We want to find the biaxial strain in the (0001) plane at which SiGe (wurtzite) has a band gap of 0.926 eV, to within 0.009 eV. The calculations are done with HSE06@PBE in GPAW. Structural relaxation was done beforehand, with r2SCAN. The runs can only be carried out at the following settings: -2.4, -1.6, -0.8 and 0 %.

At 0 %, the first calculation gives 0.970 eV.

Because the opening run was made at an extreme setting and already gave a value that is too high, the search can only move in one direction. We continue with -0.8 %, which yields 0.953 eV.

From a linear estimate through the two most recent runs, the target should lie at about -2.07 %. The next run is at -2.4 %, the nearest available setting, and gives 0.845 eV.

The target is enclosed by the runs at -2.4 % and -0.8 %. We therefore take -1.6 %, between the two, and obtain 0.908 eV.

Since -1.6 % and -0.8 % are adjacent settings and their results lie on opposite sides of the target of 0.926 eV, the search cannot go further. Neither is close enough. Of the two, -1.6 % comes nearer, giving 0.908 eV. Drawing a straight line between the two results, the target would lie at about -1.28 %.